# Identifying a crystal with a target minimum direct gap among crystals of four elements

We sought, among 13 crystals of four elements, a crystal with a minimum direct gap of 0.86 eV to within 0.10 eV. Candidates were calculated one after another with WC using ABINIT. These calculations were performed on structures relaxed earlier with r2SCAN. The following table gives the known mean atomic mass of each candidate.

\begin{tabular}{lr}
\hline
candidate & mean atomic mass (u) \\
\hline
BaSrZr2O6 (P4/mmm) & 50.34 \\
MgSiP2O8 (Amm2) & 20.19 \\
YAgTeS (Pmm2) & 89.11 \\
Sc2AlIn3N6 (P2/m) & 45.45 \\
ZnCdSeS (Pmm2) & 72.21 \\
Sr2HfTiO6 (P4/mmm) & 49.76 \\
Sr3HfSnO7 (I4mm) & 56.00 \\
Al2InSbP2 (Imm2) & 58.75 \\
Sr2HfSnO6 (Fm-3m) & 56.84 \\
MgCdSeS (Pmm2) & 61.94 \\
Zr2HfTiO8 (I-42m) & 44.73 \\
Cs2Mg2SbP (P4mm) & 77.86 \\
Al5GaAs3P3 (P3m1) & 43.53 \\
\hline
\end{tabular}

Among crystals of four elements, a higher mean atomic mass has mostly been found together with a smaller minimum direct gap in earlier results, and the selection of candidates was guided accordingly.

For Sr2HfTiO6, the first candidate, the calculation yields 2.11 eV. To lower the result, we selected a crystal with a higher mean atomic mass: ZnCdSeS, at 72.21 u. Its calculation yields 0.80 eV. This crystal thus satisfies the target of 0.86 eV within the tolerance and is the one sought.